### Adjusting the density of BaSrTiSnO6 (F-43m) by biaxial strain in the (001) plane

Using LDA in the unnamed plane-wave code, we look for the biaxial strain in the (001) plane at which BaSrTiSnO6 (F-43m) reaches a density of 6.724 g/cm³, allowing a deviation of 0.020 g/cm³. The calculations can only be run at the following settings: -4.5, -3, -1.5 and 0 %.

The search begins at -4.5 %, where the value is 6.851 g/cm³. Our current result is too high. We know from physics that stretching a crystal usually lowers its density. This points to -1.5 % as the next setting, and the calculation gives 6.584 g/cm³.

A straight line through the last two runs reaches the target at about -3.1 %. The nearest setting available is -3 %, which gives 6.718 g/cm³. Since this lies within the tolerance, no further runs are needed. In total the search took three runs.